Screening of crystals of space group I4_1/amd for a prescribed volume per atom

Using MACE and MACE-MPA-0, the volume per atom is calculated for candidates from a set of 10 crystals of space group I4_1/amd, one at a time, until a value within 0.50 Å³ of 15.62 Å³ is found. Known values of mean atomic mass for all candidates:

```
candidate	mean atomic mass (u)
NaCeO2	49
TiS2	37
LiGaO2	27
ZrSnO4	46
CsNdO2	77
TiSe2	69
HfNbO4	56
ScAlN2	25
LaSi2	65
TiO2	27
```

In earlier results for crystals of space group I4_1/amd, crystals with a higher mean atomic mass mostly also had a larger volume per atom, and this is used to direct the search. Starting with TiSe2, the calculation yields a volume per atom of 23.17 Å³. The value is too high. ZrSnO4, with its lower mean atomic mass of 46 u, is calculated next and yields 13.74 Å³. From a linear estimate, the target corresponds to a mean atomic mass near 51 u. NaCeO2, with 49 u, is the nearest remaining choice and gives 15.71 Å³. This crystal is the one sought, and the search ends.